# Selecting from crystals that contain nitrogen by minimum direct gap

The question was which of 13 crystals that contain nitrogen came to a minimum direct gap of 1.15 eV, within 0.10 eV. Candidates were calculated one after the other with LDA in GPAW. The crystal structures had been relaxed with r2SCAN before these calculations. The table gives the known mean atomic mass of every candidate.

```
candidate             mean atomic mass (u)
AlB3P2N2 (Cm)                           19
ScInN2 (R-3m)                           47
AlBN2 (Pmn2_1)                          16
ZnAl2SnN4 (Pm)                          37
B2PN (P-4m2)                            17
ScAlN2 (Pca2_1)                         25
Ca3MgC4N8 (R-3m)                        19
Sc3AlInN5 (Imm2)                        35
YScAl4N6 (Cm)                           27
Ga2PN (Pmc2_1)                          46
Ga3InN4 (P3m1)                          48
LiZnN (half-Heusler)                    29
InAlN2 (Pmn2_1)                         42
```

Among crystals that contain nitrogen, a higher mean atomic mass had mostly gone with a smaller minimum direct gap in earlier results. The search was steered by this.

1. The search began with YScAl4N6. Result: 2.59 eV.
2. Too high, so a crystal with a higher mean atomic mass was taken next: InAlN2 (mean atomic mass 42 u). It gave 1.09 eV.

The value fell within the tolerance, so the search ended with this crystal.